At which share of Ta replaced by Nb does the density of NaLiTa2O6 (R3) come to 5.0 g/cm³, within 0.1 g/cm³? We answer this with MACE-MPA-0 runs in MACE. We can run the calculations only at 0, 25, 50, 75 and 100 %.

We start at 50 % and get 5.6 g/cm³. The result lies above the target. To find out which way to go, we run at 0 % and get 6.9 g/cm³. From the last two runs a straight line gives roughly 73 %. We take 75 % as the nearest setting. Result: 5.0 g/cm³. This is within the tolerance, so the search stops here.